The task is to find, among 9 crystals with the rock-salt structure, one with a lattice parameter a of 5.26 Å, within 0.05 Å. Candidates are calculated one by one with SevenNet-l3i5 in SevenNet.

The following table gives the mean atomic mass, known in advance, for all candidates:

```
candidate,mean atomic mass (u)
TmN,91
TiC,30
ScSe,62
SnTe,123
HgTe,164
NdO,80
InP,73
GeTe,100
PbO,112
```

For crystals with the rock-salt structure, mean atomic mass and lattice parameter a mostly rise together in earlier results. A higher mean atomic mass thus points to a larger lattice parameter a. This rule is limited to crystals with the rock-salt structure.

We start with TiC, which gives 4.34 Å.

The result is below the target, so we pick a crystal with a higher mean atomic mass. This is TmN, with 91 u. It yields 4.81 Å.

The last two results, joined by a straight line, suggest a mean atomic mass of about 149 u. Next is HgTe, whose mean atomic mass of 164 u comes nearest. It gives 6.15 Å.

By a linear estimate, the target corresponds to a mean atomic mass of about 116 u. Among those left, PbO (112 u) is closest. The calculation gives 5.26 Å.

Its result meets the target of 5.26 Å. This crystal is the answer.